### Finding the strain along [010] under uniaxial stress that gives Ca2ZnPt (Amm2) a chosen uniaxial stress

We want the uniaxial stress of Ca2ZnPt (Amm2) to come to 0.975 GPa, give or take 0.090 GPa, by changing the strain along [010] under uniaxial stress. Each run is a calculation with PET-MAD-S 1.6 in UPET. Only the following settings are available for runs: -1.6, -0.8, +0.8 and +1.6 %.

A first calculation at -0.8 % yields -0.401 GPa. Our current result is too low. We know that more stretching needs more tensile stress, and this tells us to move to +0.8 %. There the value is 0.460 GPa. If the value changes linearly, the target lies at about +1.76 %. So we take +1.6 %, the nearest setting, and find 0.924 GPa. We have reached the target of 0.975 GPa within the tolerance, which ends the search.